**Adjusting pressure to reach a target band gap for In3TeSeS (Cm)**

At which pressure does the band gap of In3TeSeS (Cm) equal 0.72 eV, within 0.01 eV? r2SCAN+D3(BJ) calculations in the unnamed plane-wave code are used to answer this. Runs are available at 0, 1.5, 3 and 4.5 GPa and at no intermediate or further settings.

The run at 0 GPa is the first and gives 0.91 eV. With the first run at the edge of the range giving too high a value, the search could only move in one direction. 3 GPa was therefore used next and gave 0.72 eV. This is sufficiently close to the target of 0.72 eV, so the search ends after two runs.